Here we search for the pressure that gives AlBP2 (P-4m2) a lattice parameter c of 5.113 Å, within 0.007 Å. Each run is a calculation with PET-OMAD-S in UPET 0.3.1. Only the settings 0, 5, 10, 15 and 20 GPa can be used for the runs, so we have to pick from this list.

We start at 0 GPa and get 5.226 Å. Our result is too high, so we need to move the setting. We know that pressure usually shortens the lattice parameters. That points us to 5 GPa, which gives 5.179 Å. A straight line through the last two runs reaches the target at about 12.0 GPa. The nearest setting available is 10 GPa, and it gives 5.141 Å. Following a straight line through the last two runs, the target should be at about 13.7 GPa. So we try 15 GPa, the nearest available setting, and get 5.112 Å. We have hit the target of 5.113 Å closely enough, so no more runs are needed. In total the search took four runs.